Screening films that contain indium for a given electron affinity

The task is to find, among 13 films that contain indium, one whose electron affinity is 3.664 eV to within 0.090 eV. Each candidate is calculated in turn with HSE06 in VASP 6.6.1. The structures used here had already been relaxed with another method, PBEsol.

From earlier calculations we already know the band gap of every candidate. These values are collected in the following table.

| candidate | crystal structure | film | band gap (eV) |
|---|---|---|---|
| GaIn4As4P(100) | I-4m2 | 6.3 Å | 0.88 |
| Ga4InAs5(100) | I-4 | 18.2 Å | 1.43 |
| In3SbP2(11-20) | P3m1 | 4.3 Å | 2.22 |
| In3As2P(11-20) | P3m1 | 4.3 Å | 2.26 |
| InCuSe2(110) | I-42d | 6.1 Å | 1.45 |
| Al3InO6(0001) | – | 9 Å, In at the surface | 3.45 |
| Al5InAs6(010) | Cm | 12.2 Å | 1.61 |
| In3SbAs2(11-20) | P3m1 | 8.8 Å | 1.40 |
| ScInN2(010) | – | 9 Å, Sc at the surface | 2.41 |
| In3SbAsP(11-20) | P3m1 | 8.7 Å | 1.55 |
| Ga2InSb2P(100) | I-4m2 | 8.5 Å | 0.85 |
| InAs(110) | zinc blende | 4.3 Å | 2.17 |
| Ga4InP5(11-20) | R3m | 5.9 Å | 1.04 |

We can use what is known about films that contain indium. In earlier results, those with a larger band gap mostly had a smaller electron affinity, and we choose the next candidate accordingly.

1. The search starts at In3SbP2(11-20), and the electron affinity we obtain is 3.331 eV.
2. Too low. We therefore choose InAs(110), with a smaller band gap of 2.17 eV, and obtain 3.299 eV.
3. With InAs(110), the result moved away from the target although the band gap pointed the other way. We take this into account and go on. Since we are below the target, we move to a smaller band gap. The candidate is In3SbAsP(11-20) (1.55 eV), and it gives 3.696 eV.

This crystal is the one we were looking for, since its result lies within the tolerance of the target.